**Looking through films that contain oxygen for a crystal with a given electron affinity**

This search asks which of 14 films that contain oxygen reaches an electron affinity of 1.923 eV, within 0.200 eV. The electron affinity is computed for a single candidate at each step, with PBE+D3(BJ) in Quantum ESPRESSO. The geometries used here come from an earlier relaxation with PBEsol. From earlier calculations we already know the band gap of each candidate:

| candidate | crystal structure | film | band gap (eV) |
|---|---|---|---|
| Ba2CaB2O6(100) | C2/m | 12.6 Å | 2.956 |
| SiGeO4(001) | P-42_1m | 16.7 Å | 1.099 |
| LaAlO3(11-20) | R-3c | 10.7 Å | 3.823 |
| BaSrO4(100) | Pmn2_1 | 10.1 Å | 2.388 |
| SiO2(001) | rutile | 6.7 Å | 2.462 |
| GeO2(0001) | P3_221 | 7.6 Å | 2.725 |
| In2O3(0001) | R-3c | 4.8 Å | 1.305 |
| Li2Ga2S3O(11-20) | – | 8 Å, O at the surface | 2.288 |
| MgSiO3(100) | C2/m | 18.5 Å | 4.582 |
| Al2O3(0001) | R-3c | 6.5 Å | 5.079 |
| RbSO2F(001) | P2_1/m | 20.4 Å | 4.067 |
| CaLi2GeO4(100) | I-42m | 12.8 Å | 3.613 |
| MgZnO2(010) | Pmmn | 8.5 Å | 2.311 |
| ZnO(10-10) | wurtzite | 8.4 Å | 1.068 |

In earlier results for films that contain oxygen, band gap and electron affinity mostly move in opposite directions: a larger band gap tends to mean a smaller electron affinity.

For CaLi2GeO4(100), the first candidate, we obtain 3.405 eV. With the result above the target, the next choice is Al2O3(0001), which has a larger band gap of 5.079 eV. Its result is 1.886 eV. With this result within the tolerance, we have found our crystal after two runs in total.